# Finding the pressure that gives Zr3Al (Cu3Au type) a chosen mean nearest-neighbour distance

Goal: a mean nearest-neighbour distance of 3.023 Å for Zr3Al (Cu3Au type), within 0.004 Å, by choosing the pressure. Method: PET-MAD-S 1.6, run in UPET. Only the settings 0, 2, 4, 6 and 8 GPa are open to us.

The starting point is 0 GPa. There the value is 3.108 Å.

At this point the value is too high. A known fact helps here: pressure usually brings the atoms closer together. It points the search toward 4 GPa. The value for 4 GPa is 3.061 Å.

The last two runs define a straight line. That line hits the target at roughly 7.2 GPa. The run at 8 GPa, the nearest setting, gives 3.021 Å.

The result is close enough to 3.023 Å. The search is complete after three runs.